For Ga3AlN4 (P-43m), the aim is a birefringence of -0.0087, within 0.0020, and the strain along [111] under uniaxial stress needed for it is sought through calculations with PBEsol in VASP 6.6.1. Runs could be performed at -1, -0.5, 0, +0.5 and +1 % and at no other settings.

To begin with, a run at 0 % gives 0.0000. With the result too high and no direction yet known, a second run is made at −1 %, giving -0.0152. By a linear estimate from the last two runs, the target lies at about −0.57 %. At −0.5 %, the nearest setting available, the value is -0.0077. The result falls within the tolerance, which concluded the search.